We search for the strain along [001] under uniaxial stress that brings the density of Ba2ZrHfO6 (P4/mmm) to 7.005 g/cm³, within 0.005 g/cm³, using PBE calculations in CP2K. Runs can be made at 0, +0.75, +1.5 and +2.25 % and at no other settings.

At 0 %, the first run yields 7.065 g/cm³. The value so far is too high. Since stretching a crystal usually lowers its density, the next setting is +0.75 %, which gives 7.034 g/cm³.

A straight line through the two latest results meets the target near +1.45 %, so +1.5 % is run next. It gives 7.004 g/cm³. This satisfies the target within tolerance, and the search ends.